Target: an in-plane stress of 8.2 GPa for WC (WC type), within 0.8 GPa. Setting to vary: biaxial strain in the (0001) plane. Each value is calculated with PET-OMat-S in UPET. The setting is limited to a fixed set. It can take -1, -0.5, +0.5 and +1 %, and nothing in between.

Starting at -0.5 % gives -4.2 GPa. We try +0.5 % next, because the value is too low and more stretching needs more tensile stress. The run gives 4.0 GPa. The linear estimate from the last two runs is about +1.01 %. We take +1 %, the closest available setting. The result is 7.9 GPa. This meets the target of 8.2 GPa. The search took three runs.